The question for Co3Rh (P-6m2) is at which strain along [0001] under uniaxial stress its volume per atom reaches 11.36 Å³, within 0.01 Å³. We are answering it with PBEsol calculations in VASP. Runs are only possible at -1, -0.5, 0, +0.5 and +1 %.

We started at 0 % and got 11.39 Å³. Our current value is too high, and stretching a crystal usually gives it more volume. That tells us which side to search, so the next setting was -0.5 %, giving 11.36 Å³. This meets the target of 11.36 Å³ within the tolerance, and the search is finished.